### Selecting, from films with (001) faces, a crystal of given minimum direct gap

Which of 13 films with (001) faces has a minimum direct gap of 1.530 eV, within a tolerance of 0.090 eV? To answer this, the minimum direct gap of individual candidates is calculated in turn with PBEsol in the unnamed plane-wave code. Previous calculations have established the mean nearest-neighbour distance of each candidate. The table below presents these values.

```json
[
  {"candidate": "SnSe(001)", "crystal structure": "rock salt", "film": "8.9 Å", "mean nearest-neighbour distance (Å)": 2.876},
  {"candidate": "MoPbO4(001)", "crystal structure": "I4_1/a", "film": "12.0 Å", "mean nearest-neighbour distance (Å)": 1.894},
  {"candidate": "AlN(001)", "crystal structure": "rock salt", "film": "10.1 Å", "mean nearest-neighbour distance (Å)": 2.012},
  {"candidate": "PbSe(001)", "crystal structure": "–", "film": "9 Å, Pb at the surface", "mean nearest-neighbour distance (Å)": 2.960},
  {"candidate": "Sr10Br2N5F3(001)", "crystal structure": "–", "film": "13 Å, Br at the surface", "mean nearest-neighbour distance (Å)": 2.570},
  {"candidate": "ZnSb(001)", "crystal structure": "Pbca", "film": "4.0 Å", "mean nearest-neighbour distance (Å)": 2.524},
  {"candidate": "TiO2(001)", "crystal structure": "P4_2/mnm", "film": "8.8 Å", "mean nearest-neighbour distance (Å)": 1.798},
  {"candidate": "ZnGeO3(001)", "crystal structure": "Pnma", "film": "7.5 Å", "mean nearest-neighbour distance (Å)": 1.901},
  {"candidate": "ScVO4(001)", "crystal structure": "I4_1/a", "film": "7.9 Å", "mean nearest-neighbour distance (Å)": 1.784},
  {"candidate": "ZnMoO4(001)", "crystal structure": "P2/c", "film": "9.7 Å", "mean nearest-neighbour distance (Å)": 1.812},
  {"candidate": "CaC2(001)", "crystal structure": "I4/mmm", "film": "9.5 Å", "mean nearest-neighbour distance (Å)": 1.681},
  {"candidate": "BaTiS4(001)", "crystal structure": "C2/c", "film": "11.1 Å", "mean nearest-neighbour distance (Å)": 2.309},
  {"candidate": "Ti3Se2O4(001)", "crystal structure": "–", "film": "7 Å, Se at the surface", "mean nearest-neighbour distance (Å)": 2.035}
]
```

For films with (001) faces, previous results suggest that the mean nearest-neighbour distance and the minimum direct gap tend to move in opposite directions: those with a larger mean nearest-neighbour distance mostly have a smaller minimum direct gap. This serves as a guide in the present search.

As the first candidate, Ti3Se2O4(001) is calculated, yielding a minimum direct gap of 0.622 eV. To raise the result, a candidate with a smaller mean nearest-neighbour distance is selected, namely CaC2(001) (1.681 Å). It yields 1.561 eV. This crystal is therefore the one that was sought, and the search ends after two runs.